This page tracks a search: what biaxial strain in the (001) plane brings the in-plane stress of Co2Ni2Si3Ge (Pm) to 7.2 GPa, to within 0.9 GPa? The calculations use PBE in VASP 6.6.1. We pick the answer from -3, -1.5, +1.5 and +3 %, because those are the only settings we can run.

The first run, at -3 %, gives -9.6 GPa. The current value is too low. Physics tells us that more stretching needs more tensile stress. On that basis we pick -1.5 % next and get -4.6 GPa. Fitting a straight line to the last two runs puts the target near +2.0 %. We take +1.5 %, the closest setting, which yields 4.1 GPa. A straight line through the last two points meets the target at roughly +2.6 %. At +3 %, the nearest setting, we get 7.7 GPa. That is close enough to the target of 7.2 GPa, and the search ends.